# Search over biaxial strain in the (001) plane for a target in-plane stress of W2MoO9 (Cmmm)

The in-plane stress of W2MoO9 (Cmmm) was to be brought to 8.54 GPa, within 0.90 GPa, by choice of the biaxial strain in the (001) plane. The runs used PET-MAD-S 1.6 in UPET. The set of settings was fixed in advance at -2, -1, +1 and +2 %, so runs could be made at these values only.

A first run at −2 % gave −9.92 GPa.

So far the value had been too low. It is known that more stretching needs more tensile stress. On that basis −1 % was chosen next, and it gave −4.99 GPa.

The last two runs, joined by a straight line, met the target near +1.7 %. The next run used +2 %, as near as was available, and gave 8.05 GPa.

This was close enough to 8.54 GPa, and the search was closed after three runs.